Search over biaxial strain in the (100) plane for a chosen density of Hf2Rh (I4/mcm)

The density of Hf2Rh (I4/mcm) depends on the biaxial strain in the (100) plane, and PET-OMAD-S runs in UPET are used to find where it reaches 13.333 g/cm³, within 0.010 g/cm³. The workflow accepts -1, 0, +1 and +2 % as settings and no others.

The search starts at 0 %, where the result is 13.537 g/cm³. The result is too high, and because stretching a crystal usually lowers its density, the search moves to +1 %. This run gives 13.444 g/cm³. Drawing a straight line through the last two results puts the target near +2.2 %. The next run uses +2 % and gives 13.330 g/cm³. That lies within the tolerance, which ends the search.

All runs from the steps above are collected in the following table in chronological order.

```
strain (%)  density (g/cm³)
0                    13.537
1                    13.444
2                    13.330
```